Setting the phonon-limited hole mobility at 300 K of SrTe (rock salt) by varying the biaxial strain in the (111) plane

In this section I look for the biaxial strain in the (111) plane that brings the phonon-limited hole mobility at 300 K of SrTe (rock salt) to 60.06 cm²/(V s), within 0.40 cm²/(V s), with calculations done in Quantum ESPRESSO 7.5 at the PBEsol level. The mobility also draws on other calculations: HSE06 bands from VASP, and GGA electron–phonon couplings from Quantum ESPRESSO. Only the settings 0, +1.2, +2.4 and +3.6 % were available for the runs.

I started with a run at 0 %, which gives 52.57 cm²/(V s).

A value below the target was obtained in the first run, which used a setting at one end of the range. The search is therefore continued on the one remaining side, with +1.2 %. The result is 56.55 cm²/(V s).

The last two runs give a straight line that meets the target at roughly +2.3 %, and the run at the closest available setting, +2.4 %, gives 59.81 cm²/(V s).

As this falls within the allowed deviation from 60.06 cm²/(V s), the search stopped here, having taken three runs in total.